## Substitution energy across carbon-doped crystals that contain nitrogen: search for a target value

Among 11 carbon-doped crystals that contain nitrogen, we look for one whose substitution energy equals 2.8 eV, within 0.1 eV, calculating one candidate after another with PBEsol in the unnamed code.

Earlier calculations give the change in volume per atom of each candidate, as listed below.

```
candidate   crystal structure                                                             defect  change in volume (%)
HfTi4N5                  R-3m                                          C-doped, cell of 40 atoms                  0.34
NbN                   WC type                                          C-doped, cell of 36 atoms                  0.22
In2AsN                   P3m1                                          C-doped, cell of 36 atoms                 -0.24
W2MoN3                  P-6m2  C-doped, +2% biaxial strain in the (0001) plane, cell of 24 atoms                 -0.10
InBSbN                    R3m                                          C-doped, cell of 28 atoms                  0.07
AlGa4P2N3                 R3m                                          C-doped, cell of 30 atoms                 -0.47
TaNbN2                  P-6m2                                          C-doped, cell of 48 atoms                  0.14
Sc2GaIn2N5                 Cm                                          C-doped, cell of 30 atoms                  0.76
Sn3N4                    P31c                                          C-doped, cell of 28 atoms                  0.51
SiGe5N8                    Pm                                          C-doped, cell of 28 atoms                  1.20
Ca4In2N              I4_1/amd                                          C-doped, cell of 28 atoms                  1.99
```

Among carbon-doped crystals that contain nitrogen, a larger change in volume per atom mostly goes with a higher substitution energy, according to earlier results. The search uses this to choose among the candidates. The search begins with C-doped TaNbN2. Its substitution energy comes out at 1.2 eV. To bring the result up toward the target, we choose a larger change in volume per atom: C-doped SiGe5N8 with 1.20 %, giving 2.8 eV. This crystal is the one the search looks for, so the search ends here.